Calculations with PBEsol in ABINIT 10.8.3, one candidate at a time, look for a band gap of 0.486 eV within 0.100 eV among 8 crystals that contain bismuth.

Each candidate's formation energy is already known from earlier calculations:

| candidate | structure | formation energy (eV/atom) |
|---|---|---|
| Ga2InBi3 | P3m1 | 0.07 |
| Sc2AlBiO6 | R3 | -2.79 |
| NaTi2BiO6 | R3 | -2.50 |
| CaPb2Bi2 | P-3m1 | -0.23 |
| Y3BiS2O4 | Amm2 | -2.62 |
| BiSbTe3 | C2/m | -0.01 |
| Al3BiO6 | Cm | -2.37 |
| Ga3BiSbP | P3m1 | -0.07 |

Previous results for crystals that contain bismuth mostly pair a higher formation energy with a smaller band gap, and candidates are chosen accordingly. Candidate 1 is BiSbTe3, with a band gap of 0.000 eV. Below the target, so a lower formation energy is tried next. CaPb2Bi2, at -0.23 eV/atom, gives 0.000 eV. Since the result falls short, the next pick has a lower formation energy: Al3BiO6 at -2.37 eV/atom, yielding 0.446 eV. Close enough to 0.486 eV, so this is the crystal sought.